Target: a minimum direct gap of 1.844 eV for BaTiO3 (cubic perovskite), within 0.008 eV. The setting varied is shear strain between [001] and [110], and the minimum direct gap is calculated with PBE using GPAW 26.7.0. Runs are available only at 0, +1.12, +2.25 and +3.38 %.

The first run, at 0 %, gives 1.897 eV. Run one was made at the end of the range and returned too high a value. That leaves settings on one side only. +1.12 % comes next and gives 1.846 eV. The result meets the target (1.844 eV) within tolerance. Search complete.